Which of the crystals of space group P6_3mc that contain sulfur comes closest to the wanted density

The goal is a crystal with a density of 6.476 g/cm³, within 0.200 g/cm³, from among 12 crystals of space group P6_3mc that contain sulfur. Each candidate is computed separately using rev-vdW-DF2 in VASP. The mean atomic mass of each candidate is already known and is listed below.

<table>
<tr><th>candidate</th><th>mean atomic mass (u)</th></tr>
<tr><td>BiSCl</td><td>92.2</td></tr>
<tr><td>MgPbSeS</td><td>85.6</td></tr>
<tr><td>MoS2</td><td>53.4</td></tr>
<tr><td>HfSeS</td><td>96.5</td></tr>
<tr><td>GeS</td><td>52.3</td></tr>
<tr><td>GaInS2</td><td>62.2</td></tr>
<tr><td>SnS2</td><td>60.9</td></tr>
<tr><td>VS2</td><td>38.4</td></tr>
<tr><td>ReTeS</td><td>115.3</td></tr>
<tr><td>WSeS</td><td>98.3</td></tr>
<tr><td>PbS2</td><td>90.4</td></tr>
<tr><td>ReSeS</td><td>99.1</td></tr>
</table>

For crystals of space group P6_3mc that contain sulfur, earlier results indicate that the density is mostly higher where the mean atomic mass is higher. This serves as a guide.

The first candidate is MoS2. Its density comes out as 5.082 g/cm³. To raise the value, a candidate with a higher mean atomic mass is taken: SnS2, at 60.9 u. The result is 4.390 g/cm³. The value for SnS2 went against the rule of thumb, away from the target. This shows that the mean atomic mass does not account for everything. The search carries on. A value below the target calls for a higher mean atomic mass. The choice is MgPbSeS, whose mean atomic mass is 85.6 u, and its result is 5.209 g/cm³. The value lies below the target. Next comes ReSeS, which has a higher mean atomic mass, namely 99.1 u, and gives 8.887 g/cm³. A linear estimate places the target at a mean atomic mass of about 90.3 u. Among those not yet calculated, PbS2 comes closest with 90.4 u. It yields 6.347 g/cm³. This crystal fulfils the condition. The search ends after five runs.